**Finding the thickness of a film with (11-20) faces that gives AlGa2N3 (P3m1) a target mean nearest-neighbour distance**

We look for the thickness of a film with (11-20) faces at which AlGa2N3 (P3m1) has a mean nearest-neighbour distance of 1.856 Å, within 0.001 Å, and run PBEsol calculations in VASP to find it. For this question, the data set offers runs at 4.7, 6.3, 7.9 and 9.5 Å and nowhere else.

Starting at 4.7 Å, the calculation gives 1.847 Å.

A value that is too low at the outermost setting leaves only one direction open. The search therefore tries 6.3 Å next and obtains 1.856 Å.

This value falls within the tolerance of the target, so the search ends here after two runs.